We wish to determine the strain along [001] under uniaxial stress for which Al2Ga2PN3 (Cm) has a mean nearest-neighbour distance of 1.9835 Å, allowing a tolerance of 0.0005 Å. Each trial is a calculation with PBEsol, carried out in Quantum ESPRESSO 7.5. The search is restricted to the settings at which runs can be performed, namely -2, -1, 0, +1 and +2 %.

A first calculation at 0 % gives a value of 1.9812 Å. We know from physics that stretching a crystal usually moves its atoms apart. With the present value too low, the appropriate next setting is +2 %, and the calculation there gives 1.9857 Å.

From a linear estimate based on the last two runs, the target should be reached at about +1.0 %. The run at +1 %, the nearest possible setting, gives 1.9835 Å. The result therefore meets the target within the tolerance. In total, three runs were needed.